Candidates with a given electron affinity from films that contain selenium

For 15 films that contain selenium, the question is which one has an electron affinity of 3.07 eV, give or take 0.06 eV. The electron affinity of each candidate is calculated in turn with HSE06 in VASP 6.6.1. All structures were first relaxed with r2SCAN, and these relaxed structures were used here.

Earlier calculations give the band gap for every candidate, as listed here.

| candidate | crystal structure | film | band gap (eV) |
|---|---|---|---|
| GeSn4Te4Se(11-20) | R3m | 8.7 Å | 1.1 |
| SnPb2Te2Se(100) | Imm2 | 4.4 Å | 1.4 |
| In2AgAsSe2(100) | I-4m2 | 10.7 Å | 0.2 |
| CdPbTeSe(11-20) | R3m | 6.4 Å | 2.3 |
| SnPbTeSe(100) | P4/nmm | 4.4 Å | 1.6 |
| ZnHgTeSe(11-20) | R3m | 4.3 Å | 2.6 |
| Sc2GeTe3Se(010) | Imm2 | 8.7 Å | 0.9 |
| Cu2SiSe3(010) | Cc | 17.4 Å | 1.2 |
| Sn2Pb3Se4S(11-20) | R3m | 8.5 Å | 1.5 |
| Zn2TeSe(11-20) | R3m | 8.3 Å | 2.7 |
| HgSe(110) | zinc blende | 6.5 Å | 1.4 |
| Cd3Se2S(001) | Immm | 17.7 Å | 0.2 |
| Sc2Ge2Te4Se(010) | Cm | 5.8 Å | 2.1 |
| GaCuSe2(110) | I-42d | 4.0 Å | 3.1 |
| LaCuSeO(100) | P4/nmm | 8.0 Å | 2.4 |

Earlier results for films that contain selenium show that those with a larger band gap mostly have a smaller electron affinity. This guides the choice of candidates.

A first calculation for Sn2Pb3Se4S(11-20) yields an electron affinity of 3.29 eV.

Since the value is above the target, a candidate with a larger band gap is chosen: SnPbTeSe(100), at 1.6 eV. Its result is 3.33 eV.

This does not fit the rule of thumb: the result for SnPbTeSe(100) is further from the target, showing that band gap alone does not settle it. The search continues. Since the value is above the target, a candidate with a larger band gap is chosen: Sc2Ge2Te4Se(010), at 2.1 eV. Its result is 3.39 eV.

Contrary to the rule of thumb, Sc2Ge2Te4Se(010) took the value further from the target. Clearly band gap does not decide everything, and the search continues. With the result too high, LaCuSeO(100) follows, having a larger band gap of 2.4 eV. It gives 1.85 eV.

By a linear estimate from the last two results, the target corresponds to a band gap of about 2.2 eV. Among those left, CdPbTeSe(11-20) is nearest with 2.3 eV. It gives 3.08 eV.

Here the search is complete. This is the crystal that matches 3.07 eV.